The question is which of 12 crystals of the WC type has a minimum optical phonon frequency of 481 cm⁻¹, within 20 cm⁻¹. To answer it, the minimum optical phonon frequency is calculated with r2SCAN in VASP, one candidate after the other. Earlier calculations give the mean nearest-neighbour distance for every candidate, as shown in the table.

```
candidate	mean nearest-neighbour distance (Å)
VN	2.058
WP	2.457
AlAg	2.781
WC	2.197
VC	2.112
TaN	2.229
TiS	2.479
HfS	2.600
TiC	2.213
CoAg	2.683
NbN	2.246
NbP	2.543
```

For crystals of the WC type, earlier results suggest that the mean nearest-neighbour distance and the minimum optical phonon frequency tend to move in opposite directions. Candidates with a larger mean nearest-neighbour distance are therefore expected to have a lower minimum optical phonon frequency.

1. For VN, the first candidate, the calculated minimum optical phonon frequency is 553 cm⁻¹.
2. Too high. A larger mean nearest-neighbour distance should help, so VC (2.112 Å) comes next and yields 468 cm⁻¹.

This crystal meets the target within the tolerance, which ends the search after two runs.